Density of states near the Fermi level across crystals that contain iron

This page tracks a search among 12 crystals that contain iron. The goal is a density of states near the Fermi level of 0.67 states/eV per atom, give or take 0.02 states/eV per atom. Candidates are calculated one by one with PBE in PySCF. Structure relaxation was done separately, with PBEsol.

We list the mean atomic mass of each candidate, which is already known.

```
candidate,structure,mean atomic mass (u)
MnFeNiPd,P4mm,68.97
MnFeNiPt,P4mm,91.14
Fe3Sn,P6_3/mmc,71.56
Fe4Si3Pb,R3,64.35
Fe2Pd3Pt3,P4mm,127.02
LaLuFe4,F-43m,89.54
GaFe3,Cu3Au type,59.31
TaFe2W,Heusler,119.12
SrFeSiO2,P4/mmm,40.71
FeCoPd2,Heusler,81.90
Fe3Si,Cu3Au type,48.91
FePd2Pt,Heusler,115.94
```

In earlier results for crystals that contain iron, candidates whose mean atomic mass is higher mostly have a density of states near the Fermi level that is higher. We rely on this when choosing.

First up is Fe2Pd3Pt3, with a density of states near the Fermi level of 0.90 states/eV per atom.

Too high. We move to a lower mean atomic mass and try MnFeNiPt (91.14 u). The result is 0.66 states/eV per atom.

This crystal meets the target of 0.67 states/eV per atom within the tolerance. We stop here, after two runs.